The maximum atomic spin moment of films that contain selenium: a search for a given value

To identify which of 9 films that contain selenium reaches a maximum atomic spin moment of 1.4 μB within 0.1 μB, the maximum atomic spin moment is calculated candidate by candidate with LDA as implemented in GPAW 26.7.0. The calculations were carried out on structures that had already been relaxed with PBEsol.

As a starting point, the density of states near the Fermi level of each candidate, as determined in earlier calculations, is shown below.

| candidate | crystal structure | film | DOS within 0.2 eV of the Fermi level (states/eV per atom) |
|---|---|---|---|
| Fe2TeSe(100) | Pmmn | 5.8 Å | 1.129 |
| Ba2TiMnSe6(10-10) | – | 12 Å, Se at the surface | 0.315 |
| FeSe(10-10) | NiAs type | 12.9 Å | 1.176 |
| Ba2TiMnTeSe5(10-10) | – | 12 Å, Te at the surface | 0.376 |
| NbVSe4(100) | Cmmm | 13.0 Å | 0.792 |
| Mo2SeO3(100) | – | 9 Å, Se at the surface | 0.739 |
| MnSe(001) | – | 8 Å, Mn at the surface | 0.561 |
| MnZn2Se3(001) | – | 8 Å, Zn at the surface | 0.384 |
| Mo3Se2O4(111) | – | 8 Å, Se at the surface | 0.603 |

Earlier results indicate that, within films that contain selenium, the maximum atomic spin moment mostly falls as the density of states near the Fermi level rises: those with a higher density of states near the Fermi level have a smaller maximum atomic spin moment. The search was directed on this basis.

Calculation of Ba2TiMnTeSe5(10-10) as the first candidate yields 2.5 μB. The value is too high, and Mo3Se2O4(111), having a higher density of states near the Fermi level of 0.603 states/eV per atom, is therefore examined. It gives 1.4 μB. This crystal meets the target within the tolerance and is thus the one being looked for.